This section describes a search among 8 crystals of space group P4/mmm that contain platinum for a mean nearest-neighbour distance of 2.650 Å, with a tolerance of 0.006 Å. Calculations are performed with PBEsol in VASP, one candidate at a time. The following table gives the known mean atomic mass of every candidate.

| candidate | mean atomic mass (u) |
|---|---|
| FeNi6Pt | 75.4 |
| PtRhIr2 | 170.6 |
| ZnPt | 130.2 |
| Al2Pt9Ge | 156.9 |
| Al2PtIr | 110.3 |
| CrFePt2 | 124.5 |
| CoCu6Pt | 79.4 |
| InPt5P | 160.2 |

In earlier results for crystals of space group P4/mmm that contain platinum, the mean nearest-neighbour distance is mostly larger when the mean atomic mass is higher. The selection of candidates is based on this.

The calculation of CoCu6Pt is carried out first and gives 2.512 Å. The last result falls short of the target. A candidate with a higher mean atomic mass is therefore calculated: ZnPt (130.2 u), which yields 2.653 Å. With this result inside the tolerance, the crystal is identified as the one sought, after two runs.